Which thickness of a film with (100) faces brings the ionisation energy of ZnGeN2 (Pna2_1) to 5.61 eV, give or take 0.01 eV? The calculations below, done with PBE in VASP, settle it. As for the grid, it covers 5.5, 8.3, 11 and 13.8 Å and nothing in between, since no other settings could be run.

Starting at 13.8 Å, the result is 5.45 eV. With the first run at the end of the range already too low, the search could only move one way. Running 11 Å gave 5.48 eV. Since the change was in the right direction but too small, 5.5 Å comes next, with 5.61 eV. That is within tolerance of the target, so the search stops here.